Among 10 crystals that contain lanthanum, one with a mean nearest-neighbour distance of 2.64 Å, within 0.05 Å, was sought. Candidates were calculated one after another with RPBE, using GPAW. Below, the already known mean atomic mass is listed for every candidate.

```
candidate           mean atomic mass (u)
LaP (rock salt)                    84.94
LaAl2BiO6 (Fm-3m)                  49.78
LaBi (rock salt)                  173.94
LaLuAl2O6 (Fm-3m)                  46.38
LaYO3 (P3m1)                       55.16
LaIn3 (Cu3Au type)                120.84
LaPb3 (Cu3Au type)                190.13
LaPd2Si2 (I4/mmm)                  81.58
Sr3LaSi8 (R32)                     52.20
LaRu2P2 (I4/mmm)                   80.60
```

The search was guided by a trend seen earlier for crystals that contain lanthanum: where the mean atomic mass was higher, the mean nearest-neighbour distance was mostly larger as well.

For the first candidate, LaAl2BiO6, the result was 2.08 Å.

The value lay below the target, so LaIn3, with a higher mean atomic mass (120.84 u), followed. It gave 3.42 Å.

Taking a linear estimate through the two latest results, the target corresponded to a mean atomic mass of about 79.48 u. LaRu2P2 came nearest with 80.60 u and gave 2.53 Å.

A straight line through the last two results put the target at a mean atomic mass of about 85.57 u. Of the remaining candidates, LaP came nearest, at 84.94 u, and it gave 3.05 Å.

The result was too high, so a crystal with a lower mean atomic mass was taken next: LaPd2Si2, whose mean atomic mass is 81.58 u. It gave 2.64 Å.

The crystal therefore met the requirement, and the search stopped here.